At which biaxial strain in the (001) plane does the mean nearest-neighbour distance of Cu3Au (Cu3Au type) come to 2.6143 Å, within 0.0008 Å? This is determined below with PBEsol in VASP 6.6.1. The settings considered here are restricted to 0, +1.2, +2.4 and +3.6 %.

At 0 %, a value of 2.6267 Å is obtained. The first calculation used the setting at one end of the range and gave a value above the target. The search was accordingly restricted to the remaining side, where +2.4 % yielded 2.6158 Å. The last step went in the right direction but not far enough, so +3.6 % is tried next. It gives 2.6117 Å. None of the available settings reproduces 2.6143 Å within the tolerance. It lies between the values for the adjacent settings +2.4 % and +3.6 %, of which +2.4 % is the closer, with 2.6158 Å. A straight line through both results reaches the target at approximately +2.8 %.